Target volume per atom of MoSeS (P6_3mc) and the corresponding strain along [1-100] under uniaxial stress

A volume per atom of 18.470 Å³, within 0.020 Å³, was sought for MoSeS (P6_3mc) by varying the strain along [1-100] under uniaxial stress. All runs were performed with PBE+D3(BJ) in VASP. The settings available for the runs are limited to -0.8, 0, +0.8 and +1.6 %.

The first run, at +1.6 %, gave 18.603 Å³.
Because stretching a crystal usually gives it more volume, a value that is too high indicates on which side the next setting should lie. Accordingly, +0.8 % was tried, with a result of 18.509 Å³.
Continuing in the same direction, a run was made at -0.8 %, which yielded 18.322 Å³.
With the target enclosed by the runs at -0.8 % and +0.8 %, the setting 0 % was chosen in between. It yielded 18.416 Å³.
The search was concluded without success. Neighbouring settings 0 % and +0.8 % give results on either side of 18.470 Å³, but outside the tolerance. A linear estimate puts the target at roughly +0.46 %, while the best available result is 18.509 Å³, for +0.8 %.